Finding the biaxial strain in the (001) plane that gives Al2B4PN5 (Cm) a set mean nearest-neighbour distance

We sought the biaxial strain in the (001) plane at which the mean nearest-neighbour distance of Al2B4PN5 (Cm) reached 1.5716 Å to within 0.0007 Å, using rev-vdW-DF2 calculations in VASP. Only the settings -0.8, 0, +0.8 and +1.6 % were accessible to the calculations.

At -0.8 %, the first result was 1.5670 Å. Because stretching a crystal usually moves its atoms apart, and the value so far was too low, we moved to +0.8 %. It gave 1.5757 Å. A straight line through the last two runs reached the target at about +0.05 %. The nearest available setting was 0 %, which gave 1.5712 Å. The value was within the tolerance, which ended the search.